The goal is to find the pressure at which the volume per atom of NiPt2RuSi2 (R-3m) comes to 13.88 Å³, give or take 0.10 Å³. The tool for this is LDA, run in the unnamed plane-wave code. Runs were possible at a fixed set of values, namely 0, 5, 10 and 20 GPa.

The search begins at 0 GPa, which gives 14.29 Å³. A known effect guides the next step: pressure lowers the volume per atom. The value so far is too high. So the search moves to 5 GPa. That run gives 13.90 Å³. It lies within the tolerance of the target. No further run is needed.